Target: a volume per atom of 18.70 Å³ for Mn3Se2S (C2/m), within 0.05 Å³, set by biaxial strain in the (010) plane. Runs use PBEsol in VASP 6.6.1. Calculations are available only at 0, +1.5, +3 and +4.5 %.

Starting at 0 % gives 17.66 Å³. The current value is too low. It is known that stretching a crystal usually gives it more volume, so the search moves to +3 % and obtains 18.34 Å³. The last two runs, joined by a straight line, reach the target at about +4.6 %. The run at +4.5 %, the nearest setting, yields 18.69 Å³. This meets the target within the tolerance, and no further runs are needed.

Below, the same runs appear in the order in which they were carried out.

<table>
<tr><th>strain (%)</th><th>volume per atom (Å³)</th></tr>
<tr><td>0</td><td>17.66</td></tr>
<tr><td>3</td><td>18.34</td></tr>
<tr><td>4.5</td><td>18.69</td></tr>
</table>